Among 8 crystals of space group R-3m, a crystal with a band gap of 4.77 eV, within 0.20 eV, is sought. The candidates are calculated individually with GLLB-SC in GPAW. The crystal structures had been relaxed beforehand with r2SCAN+D3(BJ).

For all candidates, the mean atomic mass is available in advance, as follows.

| candidate | mean atomic mass (u) |
|---|---|
| Bi2TeS2 | 121.94 |
| B4PN3 | 14.53 |
| CdBr2 | 90.74 |
| Bi2TeSe2 | 140.70 |
| Bi2S3 | 102.83 |
| CdCl2 | 61.10 |
| Zn3CdCl8 | 49.35 |
| MgCl2 | 31.74 |

For crystals of space group R-3m, previous results indicate that the band gap is mostly smaller where the mean atomic mass is higher. The choice of candidates is guided accordingly.

Calculation begins with Bi2S3, which gives 1.61 eV.

Since the value falls short of the target, the next candidate has a lower mean atomic mass. This is Zn3CdCl8 (49.35 u), which yields 6.51 eV.

A straight line through the last two results puts the target at a mean atomic mass of about 68.34 u. Of the remaining candidates, CdCl2 comes closest (61.10 u), and it gives 5.99 eV.

Drawing a straight line through the last two points gives a mean atomic mass of approximately 88.67 u. Among the candidates not yet calculated, CdBr2 (90.74 u) is nearest, and it gives 4.75 eV.

After four runs, CdBr2 is found to meet the target of 4.77 eV, with 4.75 eV.